The question is which strain along [111] under uniaxial stress brings the uniaxial stress of Mn6AlGaC2 (Fm-3m) to -0.971 GPa, within 0.100 GPa. Calculations with CHGNet 0.3.0 in the chgnet package answer it. Runs are possible only at -1.6, -0.8, +0.8 and +1.6 %.

Run one is at +1.6 %. It gives 1.119 GPa. So far the result is too high. Since more stretching needs more tensile stress, the next setting is +0.8 %. It gave 0.572 GPa. Fitting a straight line to the last two points puts the target at about -1.46 %. The run at -1.6 %, the nearest option, gives -0.967 GPa. The result lies within the tolerance. No further runs are needed.